I searched for the biaxial strain in the (001) plane that gives NaCl (rock salt) a strain normal to the plane of -0.37 %, accepting a deviation of 0.07 %. All runs used SevenNet-0+D3(BJ) with SevenNet 0.13.0. Calculations can only be run at the following settings: -1.5, -0.75, +0.75 and +1.5 %.

At -0.75 %, the calculation gives 0.34 %.
At this point the result is too high. It is known that a crystal that is stretched in a plane usually gets thinner across it, so the search moves to +0.75 %. This gives -0.33 %.
This lies within the tolerance, so the search ends here.